We search among 12 crystals of space group P1 for a crystal with a formation energy of -2.0421 eV/atom, within 0.0800 eV/atom. We calculate the formation energy for one candidate at a time with PBE in VASP 6.6.1.

Earlier calculations provide the volume per atom of each candidate, listed in the following table.

| candidate | volume per atom (Å³) |
|---|---|
| ZrHfNbNiSi4 | 15.777 |
| Pb4AsTe2Br | 33.777 |
| Ga3In5O12 | 11.586 |
| Al5InWO12 | 9.954 |
| KNa7B4O10 | 12.313 |
| TaVTeSe7 | 23.395 |
| Ba4Sn3PbS8 | 30.807 |
| Si5Ge7N16 | 11.843 |
| Hf2Sn2Te3Se4S | 37.165 |
| Y2Al2GaInN6 | 13.826 |
| Pd4BiAs2PBr4 | 24.069 |
| Si5Ge7P16 | 21.414 |

For crystals of space group P1, a larger volume per atom mostly goes with a higher formation energy in earlier results. We use this trend to choose the next candidate.

Our first calculation, for TaVTeSe7, gives -0.4121 eV/atom. The result lies above the target, which points to Al5InWO12 with its smaller volume per atom of 9.954 Å³. It yields -2.5168 eV/atom. From a straight line through the two most recent results, the target corresponds to a volume per atom of about 12.986 Å³. The closest remaining crystal is KNa7B4O10 (12.313 Å³), with a result of -2.0842 eV/atom. This crystal fulfils the criterion, which concludes the search.